Searching films that contain mercury for a target band gap

Among 14 films that contain mercury, one with a band gap of 2.205 eV, within 0.070 eV, was searched for by calculating candidates one by one with PBEsol in GPAW.

For each candidate, the table below lists the mean nearest-neighbour distance from earlier calculations.

| candidate | crystal structure | film | mean nearest-neighbour distance (Å) |
|---|---|---|---|
| MgHg2Te3(100) | I-4m2 | 6.9 Å | 2.765 |
| Ti2HgSn(110) | Pmmm | 9.7 Å | 2.865 |
| CdHgSeS(11-20) | – | 8 Å, Se at the surface | 2.526 |
| HgCdSe2(11-20) | P3m1 | 8.7 Å | 2.590 |
| Cd2HgSeS2(11-20) | P3m1 | 4.2 Å | 2.472 |
| HgSnN2(11-20) | P3m1 | 7.1 Å | 2.073 |
| Zn2HgTe2Se(11-20) | P3m1 | 6.4 Å | 2.547 |
| Cd2HgSe2S(100) | Imm2 | 6.4 Å | 2.546 |
| ZnHg2Te2Se(100) | Imm2 | 6.6 Å | 2.609 |
| ZnHgS2(11-20) | P3m1 | 3.9 Å | 2.297 |
| Hg2TeSe(110) | Pmc2_1 | 11.6 Å | 2.662 |
| Hg2TeS(11-20) | P3m1 | 8.8 Å | 2.569 |
| CdHgS2(100) | Pmn2_1 | 4.2 Å | 2.442 |
| CdHg2Te3(010) | Imm2 | 6.9 Å | 2.770 |

In earlier results for films that contain mercury, those with a larger mean nearest-neighbour distance were mostly found to have a smaller band gap, and the candidates were selected accordingly.

We began with CdHg2Te3(010), whose band gap comes out as 1.051 eV. With the value below the target, we turned to CdHgS2(100), whose mean nearest-neighbour distance is smaller at 2.442 Å, giving 1.882 eV. From the last two results, a straight line meets the target at a mean nearest-neighbour distance of roughly 2.315 Å. Among those left, ZnHgS2(11-20) is nearest with 2.297 Å, and its result is 2.220 eV. This crystal is therefore the one sought, and the search ended after three runs.